Search for FeSe2 (Pnnm): at what pressure is the volume per atom equal to 15.709 Å³, within 0.030 Å³? Each run is a PBEsol calculation in VASP. Runs are available only at 0, 2, 4 and 6 GPa.

The search starts at 0 GPa. The result is 15.915 Å³. Current value: too high. It is known that pressure lowers the volume per atom. That points to 2 GPa, which gives 15.695 Å³. This is within the tolerance. The search ends. By interpolation between runs, the setting for exactly 15.709 Å³ is about 1.87 GPa.